PBE+D2 calculations in Quantum ESPRESSO are used to identify, among 8 crystals of three elements, a crystal whose electronic permittivity equals 2.29 within 0.30. One candidate is calculated at a time. All calculations were carried out on structures previously relaxed with PBE.

Values of the band gap from earlier calculations are given below for all candidates.

| candidate | structure | band gap (eV) |
|---|---|---|
| ScGaN2 | R-3m | 1.5 |
| KZnF3 | cubic perovskite | 3.7 |
| KNbO3 | R3m | 2.5 |
| ScInN2 | R-3m | 1.9 |
| LiIO3 | P6_3 | 3.7 |
| KNbO3 | Amm2 | 2.2 |
| NaNbO3 | R3m | 2.4 |
| RbZnF3 | cubic perovskite | 3.7 |

Earlier results for crystals of three elements show that a larger band gap mostly goes with a lower electronic permittivity, and this trend is used to guide the choice of candidates.

A value of 5.13 is obtained for KNbO3 (Amm2), the first candidate. A larger band gap is sought next because the value is too high, and KZnF3, with a band gap of 3.7 eV, gives 2.36. KZnF3 meets the target of 2.29 with 2.36, after two runs.